Finding a match for a given density of states near the Fermi level in crystals of space group P6/mmm

There are 8 crystals of space group P6/mmm. We need one with a density of states near the Fermi level of 0.92 states/eV per atom within 0.01 states/eV per atom. Each candidate is run separately with RPBE in GPAW. Structures were not relaxed in these runs. They had been relaxed earlier with PBE. Candidates and their known mean atomic mass:

| candidate | mean atomic mass (u) |
|---|---|
| Ti | 47.87 |
| Zr | 91.22 |
| Ta | 180.95 |
| Nb | 92.91 |
| LaRu3Pb2 | 142.75 |
| FeGe | 64.24 |
| LaFe3Sn2 | 90.64 |
| LaOs3Pb2 | 187.33 |

Earlier results for crystals of space group P6/mmm show that a higher mean atomic mass mostly goes with a higher density of states near the Fermi level. This guides the choice. Start: Zr, with a density of states near the Fermi level of 0.96 states/eV per atom. Too high. We choose LaFe3Sn2, with a lower mean atomic mass of 90.64 u. It gives 0.92 states/eV per atom. This crystal fits the target 0.92 states/eV per atom. The search ends here, after two runs.